Target: effective hole mass of 0.82 mₑ, tolerance 0.06 mₑ. Candidates: 13 crystals that contain selenium. Method: PBEsol. Program: VASP. Calculations are made one candidate at a time.

The candidates and their band gap, as obtained in earlier calculations:

| candidate | band gap (eV) |
|---|---|
| Sc2CdSe4 (spinel) | 0.33 |
| Mg5TeSe3S (Cm) | 1.54 |
| Zn5Te4Se (Imm2) | 1.03 |
| NaHfCu3Se4 (P-43m) | 1.24 |
| NaScSe2 (R-3m) | 1.15 |
| SrSeO3 (P2_1/m) | 3.61 |
| Na2Zn2SeC (P4mm) | 0.52 |
| MgZn3Se4 (P3m1) | 1.39 |
| Ge3SnSe8 (P-4) | 1.33 |
| Ba3SeS2 (P-6m2) | 2.01 |
| Be4CdSe3S2 (I-4m2) | 1.97 |
| Zn4TeSeS2 (Amm2) | 0.75 |
| NaLiTaNbSe6 (R3) | 0.38 |

Among crystals that contain selenium, a larger band gap has mostly gone with a larger effective hole mass in earlier results. The next candidate is chosen on this basis.

The search begins with NaHfCu3Se4, which gives 0.67 mₑ. Below target. Selecting a larger band gap: Mg5TeSe3S, band gap 1.54 eV, result 0.67 mₑ. To raise the result, Be4CdSe3S2 is chosen, whose band gap is larger (1.97 eV). Its value is 0.71 mₑ. The value is too low. Ba3SeS2, with its larger band gap of 2.01 eV, is calculated next and yields 1.76 mₑ. The search ends here without a candidate. According to the rule that guided it and the values computed so far, the wanted crystal would have a band gap from 1.97 eV to 2.01 eV, and none of the candidates not yet computed lies in that interval. Of the crystals computed, Be4CdSe3S2 came closest, at 0.71 mₑ.